**Matching a required elastic constant C44 among crystals of space group P-43m that contain phosphorus**

Calculations with PET-OMAD-S in UPET 0.3.1, made for one candidate at a time, are to find which of 9 crystals of space group P-43m that contain phosphorus has an elastic constant C44 of 26.3 GPa, within 0.8 GPa.

Earlier calculations give the formation energy of each candidate, as listed below.

```
candidate,formation energy (eV/atom)
Cu3PSe4,-0.127
In4Sb3P,-0.080
Al3GaP4,-0.525
Ga3InP4,-0.334
In4SbP3,-0.135
Ga4SbP3,-0.282
B4SbP3,-0.141
Al4As3P,-0.462
Al4SbP3,-0.406
```

For crystals of space group P-43m that contain phosphorus, previous results indicate that the elastic constant C44 is mostly lower where the formation energy is higher. The search uses this to select candidates.

1. For In4SbP3, the first candidate, the calculated elastic constant C44 is 36.3 GPa.
2. The value exceeds the target, so the search moves to a higher formation energy, taking In4Sb3P (-0.080 eV/atom). Its result is 26.2 GPa.

The result agrees with 26.3 GPa within the tolerance, which identifies this crystal as the one sought.